We search 13 crystals of space group P-6m2 for one with a mean nearest-neighbour distance of 2.669 Å, within 0.020 Å, and calculate each candidate in turn with RPBE in Quantum ESPRESSO.

The following table gives the mean atomic mass, known in advance, for each candidate.

| candidate | mean atomic mass (u) |
|---|---|
| WMoN2 | 77 |
| TaNbP2 | 84 |
| TaNbC2 | 74 |
| IrMo3 | 120 |
| Fe2CoNi | 57 |
| IrRu3 | 124 |
| HfWN2 | 98 |
| Pt3Ir | 194 |
| ZrTiN2 | 42 |
| Ca2Sc2As2C | 47 |
| TaNbN2 | 75 |
| Cd2BiCl | 117 |
| VWN2 | 66 |

For crystals of space group P-6m2, earlier results link a higher mean atomic mass to a larger mean nearest-neighbour distance in most cases, and we pick candidates accordingly.

First comes TaNbP2, with a result of 2.553 Å. Too low, so we pick HfWN2, with a higher mean atomic mass of 98 u, and get 2.218 Å. HfWN2 moves the result away from the target, which shows the limits of the mean atomic mass as a guide. We need a higher result, so we take Pt3Ir, with a higher mean atomic mass of 194 u. The calculation gives 2.780 Å. The result is too high. Next comes IrRu3, whose mean atomic mass is lower at 124 u, and it yields 2.672 Å. That makes this crystal the one we want, and we stop here.